Looking through films that contain phosphorus for a given electron affinity

Goal: an electron affinity of 4.11 eV, within 0.06 eV, among 14 films that contain phosphorus. The electron affinity comes from revTPSS calculations in VASP, one candidate at a time. These calculations start from structures relaxed earlier with PBEsol.

Below, the candidates are listed with their band gap, taken from earlier calculations.

| candidate | crystal structure | film | band gap (eV) |
|---|---|---|---|
| Zn3SbP5(001) | – | 14 Å, Sb at the surface | 1.31 |
| Ga5As4P(11-20) | R3m | 4.0 Å | 1.65 |
| Ga2InAsP2(010) | Imm2 | 8.0 Å | 0.84 |
| Cd2PI(11-20) | P3m1 | 6.5 Å | 1.74 |
| Na4HgP2(11-20) | R-3m | 5.0 Å | 0.98 |
| AsP(11-20) | R3m | 5.4 Å | 0.27 |
| Ga5As2P3(11-20) | R3m | 3.9 Å | 1.74 |
| In3AsP2(11-20) | P3m1 | 8.4 Å | 1.27 |
| GaIn2As2P(010) | Cm | 6.2 Å | 0.40 |
| AlBP2(11-20) | R3m | 3.5 Å | 1.70 |
| Al2InAs2P(100) | I-4m2 | 10.1 Å | 0.64 |
| In3Sb2P(010) | Imm2 | 20.1 Å | 0.32 |
| GaIn4As4P(100) | I-4m2 | 8.4 Å | 1.03 |
| In3AsPN(100) | Imm2 | 4.0 Å | 0.45 |

For films that contain phosphorus, earlier results suggest that a larger band gap mostly goes with a smaller electron affinity, and the choice of candidates follows this.

1. Ga5As2P3(11-20) is calculated first and gives 3.68 eV.
2. Since the value is too low, a smaller band gap is needed. Zn3SbP5(001) has 1.31 eV and gives 3.10 eV.
3. Zn3SbP5(001) does not follow the rule of thumb: its result moved away from the target. So band gap is not the whole story. The search goes on. Since the value is too low, a smaller band gap is needed. Al2InAs2P(100) has 0.64 eV and gives 4.54 eV.
4. A straight line through the last two results puts the target at a band gap of about 0.84 eV. Of those left, Ga2InAsP2(010) comes nearest (0.84 eV). It gives 4.11 eV.

This is the crystal that was looked for, so the search ends here.